This entry records a search for the biaxial strain in the (010) plane that brings the density of Ga2O3 (C2/m) to 5.49 g/cm³, with a tolerance of 0.01 g/cm³. Each run uses GFN1-xTB in tblite. Results can only be obtained for -0.5, 0, +0.5 and +1 %.

The initial calculation, at +0.5 %, returns 5.53 g/cm³. At this stage the result is too high. It is known that stretching a crystal usually lowers its density, so the search moved to +1 %, which gave 5.49 g/cm³. This meets the target within the tolerance, so the search is complete after two runs.